Which strain along [110] under uniaxial stress gives FeCu2WSb2 (P4mm) a volume per atom of 16.005 Å³, to within 0.020 Å³? This is determined by calculations with PBEsol in VASP. Calculations are limited to 0, +1.5, +3 and +4.5 %.

Starting at 0 % gives 15.868 Å³. Value too low. The correction follows from the fact that stretching a crystal usually gives it more volume, so +3 % is run next and gives 16.118 Å³.

A linear estimate from the last two runs puts the target near +1.6 %. The next run is at +1.5 %, the closest setting available, and gives 15.994 Å³. That meets the target of 16.005 Å³. Search complete.